At which pressure does the net spin moment per atom of VMnS2O2 (Pm) reach 0.377 μB, within 0.003 μB? This section answers the question with PBEsol calculations in VASP. Calculations are available at 0, 4, 8 and 12 GPa and at no other settings.

A first calculation at 0 GPa yields 0.555 μB.

The first run was made at an extreme setting, and the result was above the target. This leaves settings on one side only. We therefore try 8 GPa next and obtain 0.372 μB.

The target is bracketed by the runs at 0 GPa and 8 GPa. A run at 4 GPa, in between, gives 0.379 μB.

This is within the tolerance, so the search ends after three runs.

The table below lists all the runs described above, in the order in which they were carried out.

```
pressure (GPa)	net moment per atom (μB)
0	0.555
8	0.372
4	0.379
```